## Finding the pressure that gives NaF (rock salt) a chosen lattice thermal conductivity at 300 K

For NaF (rock salt), the lattice thermal conductivity at 300 K should reach 21.29 W/(m K), give or take 0.60 W/(m K). The setting varied is the pressure, and each run uses PET-OMAD-S+D3(BJ) in UPET. Runs are available only at the following settings: 0, 1.5, 3 and 4.5 GPa.

The first run, at 0 GPa, gives 14.32 W/(m K). Since the first value, taken at one end of the available settings, was too low, the remaining candidates all lie on a single side. Next comes 3 GPa, and it gives 21.48 W/(m K). That is within the tolerance, so the search ends here. To hit 21.29 W/(m K) exactly, interpolation between the runs gives a setting of about 2.92 GPa.